Calculations with r2SCAN in the unnamed plane-wave code are used to find the share of Ni replaced by Pt at which the Young's modulus of Ta2Ni (I4/mcm) equals 270.5 GPa to within 2.0 GPa. Only the settings 0, 25, 50, 75 and 100 % were available for the runs.

At 100 %, the first run yields 295.3 GPa.

A value that is too high at an end of the range leaves just one direction to go. So the search moves to 75 %. This run gives 284.7 GPa.

From a straight line through the last two points, about 42 % should reach the target. Running at the nearest setting, 50 %, gives 277.3 GPa.

Linear estimation from the last two runs gives about 27 %. Of the available settings, 25 % lies nearest, and it yields 270.6 GPa.

The tolerance is satisfied at this point, which concludes the search.